The question addressed here is at which strain along [100] under uniaxial stress the density of Sr2HfTiO6 (P4/mmm) reaches 6.439 g/cm³, within 0.010 g/cm³, and calculations with VASP 6.6.1 at the PBEsol level are used to answer it. Only the settings -3, -1.5, 0, +1.5 and +3 % are accessible to the calculations, which restricts the comparison to these points.

At 0 %, the initial calculation yields 6.464 g/cm³. The result so far was too high, and since stretching a crystal usually lowers its density, the next run used +1.5 %, which gave 6.416 g/cm³. The search ended without a suitable setting. The target of 6.439 g/cm³ lies between the results for 0 % and +1.5 %, which are neighbours among the available settings, but neither falls within the tolerance. The closer of the two is +1.5 %, with 6.416 g/cm³, and a straight line between the two results reaches the target at about +0.8 %.